Among 10 crystals that contain magnesium, the search looks for one with a band gap of 5.09 eV, within 0.10 eV. Each candidate is calculated separately with r2SCAN in VASP 6.6.1.

Already known for every candidate is the mean atomic mass, listed here:

\begin{tabular}{lr}
\hline
candidate & mean atomic mass (u) \\
\hline
Mg2TeS (R-3m) & 52.1 \\
MgZn4SeS4 (R3m) & 49.3 \\
Mg2SeS (Fmmm) & 39.9 \\
MgIn2SnAs4 (I-42m) & 84.0 \\
MgCdTeSe (Pmm2) & 85.8 \\
Mg6TeSO12 (R-3) & 24.9 \\
Mg3Zn2Hg3S8 (C2/m) & 66.4 \\
ScAlMgO4 (R3m) & 22.9 \\
MgZnHg2O4 (Pmmm) & 69.4 \\
MgCo6Ge6 (P6/mmm) & 62.6 \\
\hline
\end{tabular}

The choice of candidate follows a trend from earlier results for crystals that contain magnesium: where the mean atomic mass is higher, the band gap is mostly smaller. For MgCo6Ge6, the first candidate, the result is 0.00 eV. The result is too low, so the next candidate has a lower mean atomic mass: Mg6TeSO12, with 24.9 u. It gives 3.72 eV. The result lies below the target. Next is ScAlMgO4, whose mean atomic mass of 22.9 u is lower, and the calculation gives 5.05 eV. The result is close enough to the target, and the search stops at this crystal.